## Finding the biaxial strain in the (100) plane that gives KSbSe2 (P2/c) the wanted band gap

For KSbSe2 (P2/c), I look for the biaxial strain in the (100) plane that brings the band gap to 1.656 eV, with a tolerance of 0.010 eV. Each run is an HSE06@PBE calculation in GPAW 26.7.0. The crystal structures used here had already been relaxed with PBE. The settings at which I am able to carry out runs are -4.5, -3, -1.5 and 0 %.

A run at -4.5 % comes first, and it yields 1.589 eV.

The first run sat at one end of the available settings and fell short. That leaves me settings on one side only. The next is -3 %, and it gives 1.658 eV.

With this I have reached 1.656 eV within the tolerance, after two runs in all.

To hit 1.656 eV exactly, interpolation between the runs points to about -3.04 %.